## Selection of crystals of space group P4/nmm that contain phosphorus by transverse speed of sound

Among 9 crystals of space group P4/nmm that contain phosphorus, one with a transverse speed of sound of 2.631 km/s, within 0.040 km/s, was sought. Each candidate was calculated in turn with MACE-MPA-0 in MACE.

Values of the volume per atom were available from earlier calculations for all candidates. They are collected in the table below.

| candidate | volume per atom (Å³) |
|---|---|
| NbPO5 | 12.81 |
| WPO5 | 12.12 |
| Li2CeP2 | 17.13 |
| TaSiP | 14.92 |
| In2AsP | 22.25 |
| NaMnP | 17.09 |
| MgSnP | 22.85 |
| TaPO5 | 12.25 |
| NaZnP | 19.27 |

In earlier results for crystals of space group P4/nmm that contain phosphorus, those with a larger volume per atom mostly had a lower transverse speed of sound, and this trend guided the search.

The search started from TaSiP, which gave 3.241 km/s. To bring the value down, a larger volume per atom was needed. NaZnP, with a volume per atom of 19.27 Å³, came next and gave 2.615 km/s. This crystal satisfied the target within the tolerance, and no further candidates were checked.